The target is a minimum optical phonon frequency of 132 cm⁻¹, with a tolerance of 2 cm⁻¹, and the candidates are 9 crystals of space group P-4m2. Their minimum optical phonon frequency is calculated one by one with PET-OMat-S in UPET.

Earlier calculations give the bulk modulus for each candidate, as shown in the following table.

| candidate | bulk modulus (GPa) |
|---|---|
| Ti3VO8 | 174 |
| Nb2Co3Ru3 | 228 |
| MnHgS2 | 54 |
| GeSn4C3 | 85 |
| In4SbP2N | 59 |
| Zn3CdO4 | 118 |
| GePb4C3 | 64 |
| VFeNi3Pt3 | 204 |
| In3AsP2 | 54 |

Among crystals of space group P-4m2, earlier results show that those with a higher bulk modulus mostly also have a higher minimum optical phonon frequency. This trend guided the choice of candidates.

The first calculation is made for In3AsP2 and gives 42 cm⁻¹.

With the result too low, Nb2Co3Ru3 is chosen next for its higher bulk modulus of 228 GPa. It gives 131 cm⁻¹.

This crystal is therefore the one that was sought, found after two runs.